# Candidate search by ionisation energy across single layers

Using GPAW with r2SCAN, 12 single layers are screened one at a time for an ionisation energy of 6.136 eV, within 0.100 eV. Prior to the calculations, each structure was relaxed with PBEsol.

Below are the candidates with their band gap, obtained in earlier calculations.

\begin{tabular}{lr}
\hline
candidate & band gap (eV) \\
\hline
NaBiCl4 & 3.21 \\
Na2SnH6Se6 & 2.36 \\
MgBi2Se4 & 1.12 \\
GeSnO4 & 3.54 \\
ZrHf2S6 & 1.47 \\
SnSb2Te4 & 0.76 \\
PbO & 3.11 \\
LiBiCl4 & 3.28 \\
Pb4Te3Se & 1.19 \\
InClO & 3.36 \\
HfSnS4 & 0.67 \\
KBiCl4 & 3.08 \\
\hline
\end{tabular}

Within single layers, the band gap and the ionisation energy have tended to rise together: those with a larger band gap mostly have a higher ionisation energy. This informs the choice.

KBiCl4 was calculated first and gives 7.663 eV.

Too high. Moving to a smaller band gap, the next candidate is ZrHf2S6 (1.47 eV), which gives 6.653 eV.

That is too high, so a crystal with a smaller band gap is next: Pb4Te3Se, with a band gap of 1.19 eV. It gives 4.556 eV.

Search status: closed without a match. Based on the results so far and the rule guiding the search, the wanted crystal should have a band gap between 1.19 eV and 1.47 eV. None of the untried candidates falls in that range. The closest result was that of ZrHf2S6, at 6.653 eV.